The goal is a density of states near the Fermi level of 0.740 states/eV per atom for TiRu (CsCl type), within 0.003 states/eV per atom. The setting varied is the thickness of a film with (110) faces. Calculations use PBE in SIESTA 5.4.2. Only the settings 6.5, 8.7, 10.9 and 13.1 Å are available for runs.

The first run is at 13.1 Å. It gives 0.632 states/eV per atom. An extreme setting was used first. Its result is too low. This leaves the settings on one side only. The workflow selects 10.9 Å from them and obtains 0.689 states/eV per atom. The last step fell short. The search continues past it, at 8.7 Å. The calculation gives 0.741 states/eV per atom. This meets the tolerance. The workflow ends the search.